Target: effective hole mass of 0.822 mₑ, tolerance 0.040 mₑ, among 12 crystals of three elements. Effective hole mass is computed per candidate, using PBE in VASP. Earlier calculations supply minimum direct gap for all candidates, listed below.

| candidate | structure | minimum direct gap (eV) |
|---|---|---|
| YH3O3 | P6_3/m | 3.78 |
| Al2GaP3 | Cc | 1.98 |
| CsMgI3 | P6_3/mmc | 3.29 |
| Li6HgO4 | P4_2/nmc | 1.87 |
| ZrGeO3 | Amm2 | 3.04 |
| Ba4Se3S | Pm-3m | 2.06 |
| CaSnSe2 | R-3m | 0.96 |
| Si3GeO8 | Cmmm | 3.55 |
| TaCu3S4 | P-43m | 2.34 |
| Sr3CaSe4 | Cmmm | 2.19 |
| Al3InN4 | Pm | 2.00 |
| ScInN2 | P4/nmm | 0.63 |

Earlier results for crystals of three elements show that a larger minimum direct gap mostly comes with a larger effective hole mass. This guides the choice of candidate. Starting with Ba4Se3S, the effective hole mass comes out as 0.513 mₑ. The result is below target, so TaCu3S4, with a larger minimum direct gap of 2.34 eV, is next. It gives 0.842 mₑ. This crystal meets the target within tolerance. The search stops here.